Comparing crystals with the cubic Laves structure against a target bulk modulus

This brief searches 13 crystals with the cubic Laves structure for one whose bulk modulus is 48.2 GPa, to within 4.0 GPa. Each candidate is calculated in turn with PET-OMAD-S, using UPET. Below, the mean nearest-neighbour distance of each candidate is given as found in earlier calculations.

```
candidate  mean nearest-neighbour distance (Å)
MgZn2                                    2.711
SrRh2                                    2.847
SrAl2                                    3.063
YAl2                                     2.916
MgAl2                                    2.855
SrPd2                                    2.907
LaPt2                                    2.908
NaSb2                                    3.321
RbSb2                                    3.413
ZrMo2                                    2.815
CaPd2                                    2.844
BaPt2                                    2.957
KSb2                                     3.382
```

Earlier results indicate that, for crystals with the cubic Laves structure, the bulk modulus is mostly lower where the mean nearest-neighbour distance is larger. The choice of candidates follows this pattern.

First in line is CaPd2, with a calculated value of 104.4 GPa. This is too high, so a crystal with a larger mean nearest-neighbour distance is tried next: SrAl2, whose mean nearest-neighbour distance is 3.063 Å. It gives 49.2 GPa. This crystal meets the target within the tolerance, which ends the search after two runs.